Which pressure gives Sc2Bi2Te3Se3 (Cm) a density of 6.994 g/cm³, within 0.060 g/cm³? Runs with PBE+D3(BJ) in the unnamed code settle the question. Calculations are available only at the following settings: 0, 1.5, 3 and 6 GPa.

Starting at 0 GPa, the value comes out as 6.563 g/cm³.

It is known that pressure raises the density. As the value is too low, the search moves to 3 GPa and obtains 7.430 g/cm³.

The last two runs, joined by a straight line, meet the target at about 1.5 GPa. The run at 1.5 GPa, the nearest available, gives 6.994 g/cm³.

The target of 6.994 g/cm³ is thus met within the tolerance, and the search stops here.